This part looks for a crystal among 8 films with (11-20) faces whose electron affinity is 4.93 eV, with a tolerance of 0.06 eV. Candidates are calculated one after the other with AM05, using Quantum ESPRESSO 7.5. The crystal structures used here had been relaxed beforehand with a different method, PBE.

The band gap of each candidate is already known from earlier calculations and is listed in the table below.

| candidate | crystal structure | film | band gap (eV) |
|---|---|---|---|
| NaBiTe2(11-20) | R-3m | 9.0 Å | 1.24 |
| Li2NbBiO6(11-20) | R-3 | 10.5 Å | 0.80 |
| InN(11-20) | wurtzite | 9.0 Å | 0.39 |
| BeTe(11-20) | wurtzite | 16.0 Å | 2.16 |
| Si5Ge(11-20) | P3m1 | 7.8 Å, H-capped | 1.17 |
| CdHg2S3(11-20) | P3m1 | 8.5 Å | 0.95 |
| GaBPN(11-20) | R3m | 9.6 Å | 0.87 |
| GaInSb2(11-20) | R3m | 11.4 Å | 0.45 |

For films with (11-20) faces, previous calculations suggest that a larger band gap usually goes together with a smaller value of the electron affinity. The search made use of this trend.

For the first candidate, GaBPN(11-20), the calculated electron affinity is 4.15 eV.

The result lies below the target, so GaInSb2(11-20) is tried next, as its band gap is smaller (0.45 eV). It gives 4.04 eV.

The result for GaInSb2(11-20) does not follow the rule of thumb and lies further from the target. This means that other things besides the band gap play a part, and the search goes on. Since the result is below the target, a crystal with a smaller band gap is chosen next. This is InN(11-20), whose band gap is 0.39 eV, and it gives 4.92 eV.

With this value inside the tolerance, this crystal is the one that was looked for.